The ionisation energy of 15 films with (110) faces is calculated one candidate at a time, with PBE+D3(BJ) in CP2K, until one reaches 5.42 eV within 0.10 eV. Earlier calculations give the band gap for each candidate, as follows.

```
candidate      crystal structure                    film  band gap (eV)
CaHF(110)           half-Heusler                  11.5 Å          4.352
In2Si2O7(110)               C2/m                   5.1 Å          1.875
CuI(110)             zinc blende                  10.6 Å          1.553
GaP(110)                       –  10 Å, P at the surface          0.986
Hg2TeSe(110)              Pmc2_1                   7.8 Å          0.660
KF(110)                rock salt                   3.8 Å          4.788
ZnCdTeSe(110)                  –  9 Å, Se at the surface          1.271
SiC(110)             zinc blende         9.3 Å, H-capped          2.229
InP(110)             zinc blende                  10.5 Å          1.091
InAs(110)            zinc blende                   6.5 Å          0.500
LiCl(110)              rock salt                   7.2 Å          5.117
AlAs(110)            zinc blende                   8.1 Å          1.156
SiO2(110)                 rutile                  11.9 Å          3.826
ZnCdTe2(110)               I-42d                   4.5 Å          2.298
RbKIBr(110)               P4/mmm                   3.5 Å          4.027
```

The choice is guided by earlier results for films with (110) faces: a larger band gap usually comes with a higher ionisation energy. First candidate: InP(110). Its ionisation energy comes out as 5.27 eV. The value lies below the target, so ZnCdTeSe(110) is chosen for its larger band gap, 1.271 eV. It yields 5.43 eV. That is close enough to the target, and this crystal is the one looked for.